Our goal is a crystal with a mean nearest-neighbour distance of 2.4860 Å, within 0.0100 Å, among 11 crystals of space group C2 that contain phosphorus. With MACE-MPA-0 in MACE 0.3.16, we calculate one candidate at a time until we find one. To guide the choice, the table below lists the mean atomic mass of each candidate, which is already known.

| candidate | mean atomic mass (u) |
|---|---|
| KInP2S7 | 40.0 |
| Al8Ga2Sb5AsP4 | 58.1 |
| Ga3InB2P6 | 44.3 |
| GaWP | 94.8 |
| Cd2Ge2Sb3P | 95.8 |
| Zn3SiGe2P6 | 46.3 |
| Al2Ga3InP6 | 47.0 |
| Mg2Ge2Sb3P | 73.8 |
| Al5Sb2As2P | 55.9 |
| Mg2Ge2As3P | 56.2 |
| Mg2Ge2AsP3 | 45.2 |

Since earlier results for crystals of space group C2 that contain phosphorus show that those with a higher mean atomic mass mostly have a larger mean nearest-neighbour distance, we let the mean atomic mass guide our choice.

The first candidate is Mg2Ge2AsP3, and the calculation gives 2.4088 Å.

Because the value is below the target, we look for a higher mean atomic mass and take Al8Ga2Sb5AsP4 (58.1 u). Its result is 2.4848 Å.

This matches the target of 2.4860 Å, so the search stops after two runs.